### Screening crystals that contain nitrogen for a given minimum direct gap

Here we search 8 crystals that contain nitrogen for a minimum direct gap of 1.5 eV within 0.1 eV. We run optB86b-vdW calculations in VASP, one candidate after the other. Keep in mind that the structures were not relaxed with the same method: the relaxation was done with PBE. To guide the search we use the mean atomic mass, already known for each candidate and listed below.

| candidate | structure | mean atomic mass (u) |
|---|---|---|
| Sc4GaN5 | R3m | 31.96 |
| Ge2SiN4 | Cc | 32.77 |
| Y2Al3BN6 | Cm | 29.47 |
| Sc6InN7 | R-3m | 34.47 |
| Si5GeN8 | Pm | 23.22 |
| Ge3N4 | I-43d | 39.13 |
| ScAlN2 | R-3m | 24.99 |
| ScAlN2 | P3m1 | 24.99 |

Among crystals that contain nitrogen, a higher mean atomic mass has mostly gone with a smaller minimum direct gap in earlier results. This tells us where to look first. Our first calculation is for Ge2SiN4, with a result of 2.5 eV. The result is above the target, so the next candidate should have a higher mean atomic mass. We take Ge3N4, whose mean atomic mass is 39.13 u, and get 1.5 eV. The answer is Ge3N4: its 1.5 eV meets the target, and we needed two runs to find it.